The aim is to identify, among 14 crystals that contain scandium, a crystal with a band gap within 0.050 eV of 0.878 eV. The band gap is obtained with rVV10 in Quantum ESPRESSO 7.5 for a single candidate at a time.

Listed below is the volume per atom of each candidate, as found in earlier calculations.

| candidate | structure | volume per atom (Å³) |
|---|---|---|
| Sc2CuAgS4 | I-4 | 22.892 |
| Sc2Ge2SeS4 | P3m1 | 21.867 |
| Sc2Ge2Se3S2 | P-3m1 | 23.009 |
| ScGaGe2Te5 | P3m1 | 29.499 |
| ScSn2SbSe5 | P3m1 | 27.279 |
| ScGeSnSbSe5 | P3m1 | 26.187 |
| ScPbPI2 | P-6m2 | 38.800 |
| ScGeSnSbTe5 | P3m1 | 31.732 |
| Sc2TiPbO6 | R32 | 13.064 |
| ScInGe2S5 | P3m1 | 22.433 |
| Sc2GeSe4 | R3m | 24.842 |
| Sc3GeSbSe7 | P3m1 | 25.362 |
| ScSn2SbTe5 | P3m1 | 32.939 |
| Sc2Ge2Se5 | P-3m1 | 24.315 |

The selection is guided by a trend found earlier for crystals that contain scandium: those with a larger volume per atom tend to have a smaller band gap.

The first candidate is Sc2GeSe4, for which the band gap comes out as 0.000 eV. Being too low, this result points to a crystal with a smaller volume per atom. The choice falls on Sc2TiPbO6 (13.064 Å³), which yields 1.413 eV. As the result exceeds the target, the next candidate should have a larger volume per atom. Sc2Ge2SeS4, with 21.867 Å³, gives 0.989 eV. A straight line through the preceding two results points to a volume per atom of about 24.172 Å³. The candidate nearest this value is Sc2Ge2Se5 (24.315 Å³), for which 0.836 eV is obtained. Since this result is within the tolerance, the crystal in question is the one looked for.